The question addressed here is which of 13 crystals that contain hafnium has a maximum atomic spin moment of 3.318 μB, within 0.090 μB. The maximum atomic spin moment is calculated with PBEsol in CP2K 2026.2 for one candidate at a time.

Previous calculations supply the mean nearest-neighbour distance of all candidates considered here, which are listed in the following table.

| candidate | mean nearest-neighbour distance (Å) |
|---|---|
| HfVS4 (Pc) | 2.335 |
| HfTiCr2N2 (Pm) | 2.008 |
| Ba2HfVO6 (P4/mmm) | 2.160 |
| HfCdCuSnO6 (R3) | 2.070 |
| HfVF6 (Fm-3m) | 1.988 |
| HfVSn2O8 (Immm) | 1.992 |
| HfTi2TaO8 (C2/m) | 1.984 |
| Hf2CdCuO6 (R3) | 2.048 |
| HfTiSi (half-Heusler) | 2.705 |
| HfMn (WC type) | 2.808 |
| HfVO4 (R-3m) | 2.064 |
| HfVSe4 (Pc) | 2.469 |
| HfVSe4 (Cmmm) | 2.512 |

Among crystals that contain hafnium, a larger mean nearest-neighbour distance has mostly gone together with a larger maximum atomic spin moment in earlier results, which provides a guide for the search. The search opens with HfVO4, for which the maximum atomic spin moment comes to 1.241 μB. This falls short of the target, and the search therefore turns to a crystal with a larger mean nearest-neighbour distance, namely HfMn (2.808 Å). Its result is 3.342 μB. This crystal is therefore the one that was sought, and the search ends here.